Here we want to know what biaxial strain in the (10-10) plane brings the volume per atom of Mo2C (CdI2 type) to 12.38 Å³, within a tolerance of 0.02 Å³. Each step is a calculation with PBEsol using the unnamed plane-wave code. You cannot pick any value you like here. Runs are possible at -1.5, -0.75, 0, +0.75 and +1.5 %, and at no other settings.

The first calculation, at 0 %, gives 12.26 Å³. So far the value is too low. Since stretching a crystal usually gives it more volume, the next setting should lie on the side this points to, so we try +0.75 %. It gives 12.37 Å³. This result is close enough to the target of 12.38 Å³, and the search stops here after two runs.